Finding the pressure that gives In2PI (P3m1) a chosen lattice parameter c

For In2PI (P3m1), we look for the pressure at which the lattice parameter c equals 23.72 Å within 0.08 Å. Each run uses PBE+D3(BJ) in VASP. The setting must come from the list 0, 1.5, 3, 4.5 and 6 GPa, as these are the only values at which a run is possible.

The search opens with a run at 1.5 GPa. It yields 23.10 Å. So far the value is too low. Given that pressure usually shortens the lattice parameters, the search turns to 0 GPa, where the calculation yields 23.74 Å. The result is close enough to the target of 23.72 Å, so no further run is needed.